Search over biaxial strain in the (001) plane for a given mean nearest-neighbour distance of ZnSe (zinc blende)

This search varies the biaxial strain in the (001) plane for ZnSe (zinc blende). The target mean nearest-neighbour distance is 2.437 Å, within 0.001 Å. Each run is a calculation with PBE+D3 in VASP 6.6.1. Only the settings -2.4, -1.6, -0.8 and 0 % can be computed.

Start at 0 %. The run gives 2.451 Å.

Result so far: too high. From physics, stretching a crystal usually moves its atoms apart. The search therefore continues with -0.8 %, which gives 2.446 Å.

A linear estimate from the last two runs gives about -2.24 %. The run is made at -2.4 %, the nearest setting. Result: 2.437 Å.

This lies within the tolerance. The search is complete after three runs.